Which of these 10 crystals of space group P4/mmm has a mean nearest-neighbour distance of 2.88 Å, within 0.02 Å? I calculated the mean nearest-neighbour distance one candidate at a time with PET-OMat-S in UPET. For reference, the mean atomic mass of each candidate, known beforehand:

```
candidate  mean atomic mass (u)
CdPbS2                    95.93
In4NiAu                  119.16
NbAlCo2                   59.44
TaMn6PtN2                 73.37
ZnRu2Si                   73.90
ZnAl3Co12                 53.35
Hf2CN                     95.75
V3Re                      84.76
LuYN2                     72.97
Zn3SnTe4                 103.16
```

For crystals of space group P4/mmm, previous results show the mean nearest-neighbour distance is mostly larger where the mean atomic mass is higher. We use this to pick the next candidate. First candidate: ZnRu2Si. Its mean nearest-neighbour distance comes out at 2.54 Å. That's too low, so next is a crystal with a higher mean atomic mass: CdPbS2, at 95.93 u. It gives 2.89 Å. This crystal fits the target of 2.88 Å. The search ends here.